Among 16 crystals of space group P-3m1, we look for one that reaches a maximum zone-centre phonon frequency without LO shift of 674.79 cm⁻¹, within 20.00 cm⁻¹, calculating each candidate with PBEsol in VASP.

The following table collects the bulk modulus of the candidates, as earlier calculations give it.

| candidate | bulk modulus (GPa) |
|---|---|
| SrAl2Ga2 | 48.1 |
| BaCa2S3 | 54.8 |
| GePb2Se3 | 57.2 |
| Hf2TaC3 | 285.4 |
| Y2SeO2 | 118.9 |
| Sn3Te2S | 51.1 |
| Sc2O3 | 182.0 |
| CrMoN2 | 379.2 |
| Hf2TiC2N | 264.1 |
| MnFeTe2 | 77.5 |
| CaBe2N2 | 164.8 |
| NiPdBi2 | 106.2 |
| Ni2Ge3 | 128.7 |
| ZrNbC2 | 246.6 |
| Si3C | 110.2 |
| CdAuSn2 | 63.2 |

Earlier results for crystals of space group P-3m1 guide the search. In these crystals, the maximum zone-centre phonon frequency without LO shift is mostly higher when the bulk modulus is higher.

A first calculation for Y2SeO2 yields 455.10 cm⁻¹. The value falls short, so the search moves to a higher bulk modulus. ZrNbC2, at 246.6 GPa, returns 615.71 cm⁻¹. A straight line through the last two results puts the target at a bulk modulus of about 293.6 GPa. Among the crystals left, Hf2TaC3 comes nearest with 285.4 GPa, and it gives 662.41 cm⁻¹. This crystal is therefore the one the search looks for.